## Step by step: setting the band gap of PbTe (zinc blende) with the volume per atom

We look for the volume per atom at which PbTe (zinc blende) has a band gap of 1.01 eV. A result within 0.01 eV of this counts as a match. All runs use r2SCAN in VASP 6.6.1. Only the following settings are open to us for calculations: 46.839, 49.326, 49.737 and 51.185 Å³. Any answer must come from one of these.

The first run, at 49.737 Å³, gives 0.96 eV. This is too low. From one run alone we cannot tell which way to move, so a second run is made at 51.185 Å³. It gives 1.01 eV. Because this is within the tolerance, the search is finished after two runs.